### Selecting a crystal from crystals that contain titanium by its formation energy

Goal: one of 9 crystals that contain titanium with a formation energy of −2.7648 eV/atom, within 0.1000 eV/atom. Candidates are calculated singly with PBE in VASP.

For each candidate, the volume per atom from earlier calculations is:

| candidate | structure | volume per atom (Å³) |
|---|---|---|
| Sc2TiAlO6 | R32 | 11.88 |
| Ti8Mn2NiCu | P4/mmm | 14.76 |
| SrTiBePb2 | P4/nmm | 24.90 |
| Ti3FeCo8 | P6_3mc | 12.13 |
| Ti4Ni2PdPtSi4 | Pm | 14.09 |
| NaLaTi4Pb2O12 | P-42m | 12.17 |
| TiIn | WC type | 20.16 |
| Ti2NbVO8 | Immm | 10.91 |
| TiTaSiC3 | C222 | 12.68 |

The choice follows what earlier results show for crystals that contain titanium, namely that the formation energy tends to rise with the volume per atom. For Ti4Ni2PdPtSi4, the first candidate, the formation energy comes out as −0.8863 eV/atom. That is too high, so I take a crystal with a smaller volume per atom next: Ti2NbVO8, whose volume per atom is 10.91 Å³. It gives −2.7809 eV/atom. This crystal meets the target, and I end the search.